The mean nearest-neighbour distance of NaNbS2 (P6_3/mmc) is to be brought to 2.5699 Å, within 0.0030 Å, by adjusting the biaxial strain in the (10-10) plane. Each setting is calculated with PBE using VASP. Calculations are available only at the following settings: -3, -1.5, 0, +1.5 and +3 %.

The first setting tried is 0 %, and the value there is 2.5885 Å. Because stretching a crystal usually moves its atoms apart, a value that is too high points the search towards -1.5 %, where the result is 2.5682 Å. That is within the tolerance: -1.5 % gives 2.5682 Å, and two runs were needed in all.